Searching crystals that contain titanium for a wanted formation energy

We search 9 crystals that contain titanium for a formation energy of -3.454 eV/atom, within 0.070 eV/atom, calculating one candidate after another with PBE+D3(BJ) as implemented in VASP 6.6.1. Each candidate's mean nearest-neighbour distance has been calculated before, and the values are gathered here.

| candidate | mean nearest-neighbour distance (Å) |
|---|---|
| HfTi3S8 (P-3m1) | 2.430 |
| ZrTiTe4 (P-3m1) | 2.819 |
| TiVTe2S2 (P3m1) | 2.491 |
| TiMoTe2Se2 (Pm) | 2.598 |
| HfTiGe2O8 (Pmm2) | 1.888 |
| ZrHfTiTe6 (P3m1) | 2.836 |
| HfTiF8 (P2) | 1.880 |
| TiSn2Se3S3 (R3) | 2.529 |
| ZrTiI8 (C2) | 2.717 |

Earlier work on crystals that contain titanium suggests a helpful rule for them: where the mean nearest-neighbour distance is larger, the formation energy is mostly higher as well. This guides the choice.

We begin with TiSn2Se3S3, whose formation energy comes out as -0.645 eV/atom. Too high, so a smaller mean nearest-neighbour distance is called for. The next choice is HfTiF8, at 1.880 Å, and it yields -3.480 eV/atom. That settles it: this is the crystal the search set out to find.